## A search among arsenic-doped crystals that contain selenium for a chosen substitution energy

Among 15 arsenic-doped crystals that contain selenium, a crystal with a substitution energy of 0.89 eV, within 0.05 eV, was sought. Candidates were calculated one after another with LDA in CP2K. Before the search, the change in volume per atom of every candidate was available from earlier work, and these values were tabulated as follows.

```
candidate   crystal structure                                                              defect  change in volume (%)
Ti2Se3S                  P3m1                                          As-doped, cell of 24 atoms                 -1.13
Cd3TeSe2                 P3m1                                          As-doped, cell of 54 atoms                 -0.22
MoSeS                   P-3m1                                          As-doped, cell of 36 atoms                 -0.22
In2SeS                    R3m                                          As-doped, cell of 32 atoms                  0.32
MoTeSe                  P-6m2                                          As-doped, cell of 24 atoms                 -1.60
Sn3Te2Se                P-3m1                                          As-doped, cell of 24 atoms                 -1.07
Sb4Te5Se                  R3m                                          As-doped, cell of 40 atoms                 -0.85
AlAgSeS                   R3m  As-doped, +3% biaxial strain in the (0001) plane, cell of 28 atoms                  0.34
Cd2TeSe                  P3m1                                          As-doped, cell of 36 atoms                 -0.37
Ti2TeSe3                 P3m1                                          As-doped, cell of 24 atoms                  1.34
TiMoSeS3                 P3m1                                          As-doped, cell of 24 atoms                  0.22
ZnHg3Se2S2               Pmm2                                          As-doped, cell of 32 atoms                 -0.32
MoSnSe4                 P-6m2                                          As-doped, cell of 24 atoms                 -1.98
Ge2SnTe2Se               P3m1                                          As-doped, cell of 24 atoms                 -1.58
SnBiSbSe4                 R3m                                          As-doped, cell of 28 atoms                 -1.64
```

Earlier results for arsenic-doped crystals that contain selenium showed that those with a larger change in volume per atom mostly had a higher substitution energy, and this guided the choice of candidates. Starting with As-doped In2SeS, the substitution energy was found to be 1.79 eV. Since the result was too high, the next candidate was chosen with a smaller change in volume per atom. This was As-doped Ti2Se3S (-1.13 %), which gave 1.46 eV. To bring the value down, the search moved to a smaller change in volume per atom: As-doped MoSnSe4, with -1.98 %, gave 0.90 eV. It was thus the crystal the search had aimed at, and no further candidates were examined.